Which pressure gives RbIn2MoF6 (Fm-3m) a density of 4.68 g/cm³, within 0.03 g/cm³? We address this with MACE-MPA-0 calculations in MACE. Calculations are available only at 0, 2, 4, 6 and 8 GPa.

We begin with 0 GPa, which gives 4.16 g/cm³. The current result is too low. It is known that pressure raises the density. This points to 2 GPa, which yields 4.33 g/cm³. A linear estimate places the target near 6.1 GPa. The closest available setting is 6 GPa. The run gives 4.57 g/cm³. A straight line through the last two runs reaches the target near 7.8 GPa. The nearest available setting is 8 GPa. It gives 4.68 g/cm³. The search is complete after four runs, as this result lies within the tolerance.